Finding the strain along [100] under uniaxial stress at which B2PN (Amm2) reaches a target mean nearest-neighbour distance

In this protocol the strain along [100] under uniaxial stress is varied until the mean nearest-neighbour distance of B2PN (Amm2), calculated with LDA in VASP, matches 1.5407 Å within 0.0008 Å. Only the settings -4.5, -3, -1.5 and 0 % are admissible in the runs, which means that the search proceeds over these values alone.

At 0 %, the starting point of the search, the result is 1.5523 Å. As the current result is too high and stretching a crystal usually moves its atoms apart, the search continues on the side this indicates, with -3 %. That run gives 1.5412 Å. Since this falls inside the tolerance, the search ends, after two runs in total.